At which biaxial strain in the (001) plane does the in-plane stress of CsPbCl3 (cubic perovskite) come to -0.72 GPa, within 0.06 GPa? The question is addressed by calculations with PBEsol, carried out in VASP. Calculations are available only at -1, -0.5, +0.5 and +1 %, so the question can be answered only for these settings.

Starting at +1 %, the calculation returns 0.61 GPa.

Given that more stretching needs more tensile stress, and that the present value is too high, the setting -0.5 % follows. Its result is -0.34 GPa.

According to a linear estimate from the last two runs, the target lies at about -1.10 %. A run at the nearest available setting, -1 %, gives -0.69 GPa.

In total three runs were needed, as this result falls within the tolerance.